# Searching crystals that contain silicon for a target minimum direct gap

Question: which of 8 crystals that contain silicon reaches a minimum direct gap of 4.0 eV, within 0.1 eV? I answer it one calculation at a time, with PBEsol in VASP. I already have the mean atomic mass for each candidate. It is listed here:

| candidate | structure | mean atomic mass (u) |
|---|---|---|
| Hf2SiGeO8 | I-4 | 48.81 |
| ZnSiSbAs | I2_12_12_1 | 72.54 |
| BaSi2O5 | C2/m | 34.19 |
| BaSi6N8 | Imm2 | 27.86 |
| SiO2 | Fddd | 20.03 |
| Sc2SiO5 | Cmc2_1 | 24.75 |
| SiGe2SnO8 | P3 | 35.00 |
| Mg2SiO4 | Imma | 20.10 |

Among crystals that contain silicon, a higher mean atomic mass has mostly gone with a smaller minimum direct gap in earlier results. This guides my choice.

1. I begin with ZnSiSbAs and get a minimum direct gap of 0.3 eV.
2. Below target. The next choice is BaSi2O5, with a lower mean atomic mass of 34.19 u, giving 4.0 eV.

This crystal meets the target. Done after two runs.